Determination of the pressure that gives NaZnHCl2 (Pmmm) a specified effective hole mass

Calculations with PBEsol in VASP are used to find the pressure that brings the effective hole mass of NaZnHCl2 (Pmmm) to 0.871 mₑ within 0.020 mₑ. Calculations are available only at the following settings: 0, 5, 10, 15 and 20 GPa.

The starting point is 0 GPa. The result there is 1.183 mₑ. The first run used the setting at one end of the available range, and its result was too high. Only settings on one side therefore remain, and the next run uses 5 GPa. It gives 1.070 mₑ. From a straight line through the previous two points, the target should be reached at roughly 13.8 GPa. The next run, at 15 GPa, gives 0.920 mₑ. Drawing a straight line through the two most recent results gives an estimate of about 18.3 GPa. At 20 GPa, the nearest setting available, the value is 0.874 mₑ. The result is close enough to the target, and the search stops after four runs.